**Biaxial strain in the (010) plane as a control on the volume per atom of W2MoO9 (Cmmm)**

This section traces a search for the biaxial strain in the (010) plane at which the volume per atom of W2MoO9 (Cmmm) equals 15.70 Å³, within 0.05 Å³, based on PBE calculations performed in VASP 6.6.1. It should be kept in mind that the calculations were restricted to -1, 0, +1 and +2 %.

At +2 %, the initial run returns 15.86 Å³. The current value is too high, and the physics offers a clear guide here: stretching a crystal usually gives it more volume. Following this, the search turns to 0 %, where the value is 15.34 Å³.

Fitting a straight line to the last two results gives an estimate of about +1.4 %. The nearest available choice is +1 %, where the calculation returns 15.60 Å³. It is not possible to reach 15.70 Å³ within the tolerance with the available settings. The two neighbouring settings +1 % and +2 % give results on either side of it, the closer being +1 % at 15.60 Å³. Taking a straight line between them, the target would correspond to about +1.4 %.